# Setting the minimum direct gap of NaI (rock salt) through the biaxial strain in the (001) plane

You want to know what biaxial strain in the (001) plane brings the minimum direct gap of NaI (rock salt) to 5.71 eV, give or take 0.01 eV. I find out with G0W0@LDA in ABINIT. Before these calculations, PBEsol serves to relax the crystal structures. I can run the calculations at -1.2, 0, +1.2 and +2.4 % and at no other settings.

Starting at 0 %, I get a value of 5.67 eV. That is too low, and one run does not tell me which way to go, so I make a second run at −1.2 %. It gives 5.70 eV. That result is close enough to 5.71 eV, and the search ends after two runs.